**Crystals that contain germanium: screening by Young's modulus**

This entry searches 11 crystals that contain germanium for a Young's modulus of 39.38 GPa within 4.00 GPa. Each candidate is calculated in turn with PBE+D3(BJ) in VASP. Earlier calculations give the mean nearest-neighbour distance of each candidate, listed below.

```json
[
  {"candidate": "SiGe3C2O4", "structure": "C2", "mean nearest-neighbour distance (Å)": 1.7851},
  {"candidate": "GeS2", "structure": "I-42d", "mean nearest-neighbour distance (Å)": 2.2381},
  {"candidate": "SiGeCO2", "structure": "C222_1", "mean nearest-neighbour distance (Å)": 1.7394},
  {"candidate": "GeSnSe2S2", "structure": "Pm", "mean nearest-neighbour distance (Å)": 2.5280},
  {"candidate": "GeSeS", "structure": "P-3m1", "mean nearest-neighbour distance (Å)": 2.4946},
  {"candidate": "GeSe2", "structure": "CdI2 type", "mean nearest-neighbour distance (Å)": 2.5742},
  {"candidate": "LaYGeI2", "structure": "P2/m", "mean nearest-neighbour distance (Å)": 3.0415},
  {"candidate": "CoAg2GeO4", "structure": "P-3m1", "mean nearest-neighbour distance (Å)": 2.0135},
  {"candidate": "CdGeBr6", "structure": "R3", "mean nearest-neighbour distance (Å)": 2.5509},
  {"candidate": "GeSnSe3S", "structure": "P3m1", "mean nearest-neighbour distance (Å)": 2.6090},
  {"candidate": "GeSeS", "structure": "P2/m", "mean nearest-neighbour distance (Å)": 2.4737}
]
```

The candidates are crystals that contain germanium. Earlier results for crystals that contain germanium indicate that a larger mean nearest-neighbour distance mostly comes with a lower Young's modulus, and this guides which candidate is tried.

A first calculation for GeSe2 yields 45.47 GPa. The next candidate, GeSnSe3S, has a larger mean nearest-neighbour distance of 2.6090 Å and gives 52.06 GPa. The result for GeSnSe3S moved away from the target, against the rule of thumb, so the mean nearest-neighbour distance is not all that counts. The search continues. The next candidate, LaYGeI2, has a larger mean nearest-neighbour distance of 3.0415 Å and gives 38.99 GPa. LaYGeI2 meets the target with 38.99 GPa, after three runs.